### Finding a crystal with the wanted effective hole mass among crystals of space group P-4m2

Using r2SCAN in VASP, we go through 13 crystals of space group P-4m2 one by one, looking for an effective hole mass of 2.337 mₑ within 0.060 mₑ. For the structures, we relied on a prior relaxation with PBEsol. For each candidate, the band gap from earlier calculations is as follows.

| candidate | band gap (eV) |
|---|---|
| YTaO4 | 2.824 |
| Cs2Ge2I3Cl3 | 0.509 |
| AlInSbP | 0.550 |
| AlGa3Sb2As2 | 0.771 |
| LuTaO4 | 2.902 |
| YGaN2 | 0.832 |
| YNbO4 | 2.075 |
| Cs2Sn2I3Cl3 | 0.434 |
| Li4Ti2SiSnO10 | 3.896 |
| Li4Ti2SiGeO10 | 4.008 |
| ZrHf2Si4SnO16 | 4.046 |
| Li4Ti2SiPbO10 | 2.311 |
| Zr2HfGeO8 | 1.539 |

To pick the next candidate, it helps that in earlier results for crystals of space group P-4m2, those with a larger band gap mostly had a larger effective hole mass.

To start, we calculate Li4Ti2SiGeO10 and get 1.553 mₑ. Too low a value calls for a larger band gap. The candidate ZrHf2Si4SnO16, with 4.046 eV, is calculated next and gives 2.304 mₑ. We have our answer: ZrHf2Si4SnO16, with 2.304 mₑ. That took two runs.